At which biaxial strain in the (001) plane does the strain normal to the plane of Sr2Sb2S3O2 (C2/m) come to -1.427 %, within 0.200 %? Calculations with MACE-MPA-0 in MACE 0.3.16 are used to answer this. Results can be obtained for -2.4, -1.2, +1.2 and +2.4 %, and for no setting in between or beyond.

Starting at -2.4 %, the result is 1.640 %.

The last result is too high. Given that a crystal that is stretched in a plane usually gets thinner across it, the search moves to -1.2 %. This setting yields 0.800 %.

The last two runs define a straight line that meets the target at about +2.0 %. Running at the nearest available setting, +2.4 %, gives -1.534 %.

The value falls inside the tolerance, which ends the search.